Exercise: which of 9 crystals that contain bromine has a density of 3.115 g/cm³, within 0.070 g/cm³? The density is calculated with PBE in SIESTA 5.4.2, one candidate at a time.

The mean atomic mass of each candidate is already known:

```
candidate    structure  mean atomic mass (u)
Li4I3Br          Pm-3m                  61.0
NaSr2CBr          P4mm                  58.0
SrLi4Se2Br2     P4/mmm                  48.1
NaAuBrCl           R3m                  83.8
K2HBr           P4/mmm                  39.8
MnH4BrClO2          Cm                  22.9
KTlBr2           P-3m1                 100.8
Na5Br4Cl        I4/mmm                  47.0
Ca4BrClF6           Pm                  32.5
```

For crystals that contain bromine, earlier results show that those with a higher mean atomic mass mostly have a higher density, so the choice follows mean atomic mass.

Candidate 1 is NaAuBrCl, which gives 4.485 g/cm³. To bring the value down, we choose a lower mean atomic mass. Na5Br4Cl has 47.0 u and gives 2.915 g/cm³. Linear estimate from the last two results: a mean atomic mass of about 51.7 u. The closest remaining candidate is SrLi4Se2Br2, at 48.1 u. It gives 3.030 g/cm³. The result is below the target, so we move to a higher mean atomic mass and take NaSr2CBr, at 58.0 u. Result: 3.134 g/cm³. This is the crystal sought, found after four runs.